## Looking among crystals of four elements for one with a given mean nearest-neighbour distance

Among 9 crystals of four elements, which one reaches a mean nearest-neighbour distance of 2.16 Å, within 0.02 Å? Candidates are calculated one by one with PET-OMat-S in UPET 0.3.1.

Below is the mean atomic mass of each candidate, which is known in advance.

| candidate | structure | mean atomic mass (u) |
|---|---|---|
| RhIrWMo | Pmmm | 143.7 |
| NbRuCN | R3m | 55.0 |
| Ca6BiSbN2 | Fm-3m | 59.9 |
| Na2PH2Cl | Pm | 19.1 |
| TiNbPC | R3m | 45.9 |
| Nb4Zn3Al6Si3 | Pmm2 | 50.9 |
| MnFeNi3Pd3 | Amm2 | 75.8 |
| Li12Sc4SO11 | Amm2 | 16.8 |
| MnFe2Ni12Pt | R-3m | 66.6 |

To pick the next candidate, it helps that earlier results for crystals of four elements show the mean nearest-neighbour distance mostly rising with the mean atomic mass: a higher mean atomic mass tends to mean a larger mean nearest-neighbour distance. The first candidate is Ca6BiSbN2, and its mean nearest-neighbour distance comes out as 2.65 Å. Too high. Moving to a lower mean atomic mass, the next candidate is Li12Sc4SO11 at 16.8 u, giving 1.97 Å. The last two results, joined by a straight line, reach the target at a mean atomic mass of about 28.8 u. So next is Na2PH2Cl, with 19.1 u, giving 2.10 Å. To bring the value up, TiNbPC is next, as its mean atomic mass is higher (45.9 u). The result is 2.29 Å. So the search ends without a match. Going by the results so far and the rule that guided the search, the crystal we want should have a mean atomic mass between 19.1 u and 45.9 u, but none of the untried candidates lies in that window. The closest I got was Na2PH2Cl, at 2.10 Å.